The question here is which of 11 crystals that contain vanadium has a formation energy of -0.67 eV/atom, within 0.05 eV/atom. The formation energy is calculated with r2SCAN in the unnamed plane-wave code, one candidate at a time.

The volume per atom of each candidate is known from earlier calculations and is listed below.

```
candidate                 volume per atom (Å³)
ZrTaVN3 (P-6)                            11.05
VW2Si6 (Fmmm)                            13.16
ZrTaV4 (Cm)                              15.68
NbV2BC2 (P3m1)                           10.01
NbVCN (R3m)                               9.99
NbVRuC (P-6m2)                           12.57
VMo3 (Fm-3m)                             14.99
NbV3 (P4/mmm)                            14.51
Ti2V2SiGe (P4mm)                         14.66
VAlO3 (cubic perovskite)                  9.29
TaVC2 (R-3m)                             10.08
```

The choice is guided by what earlier results show for crystals that contain vanadium: where the volume per atom is larger, the formation energy is mostly higher as well. First we calculate VAlO3, which gives -2.16 eV/atom. Since the value falls short of the target, Ti2V2SiGe was taken next because of its larger volume per atom of 14.66 Å³. The result is -0.68 eV/atom. The search therefore ends with this crystal.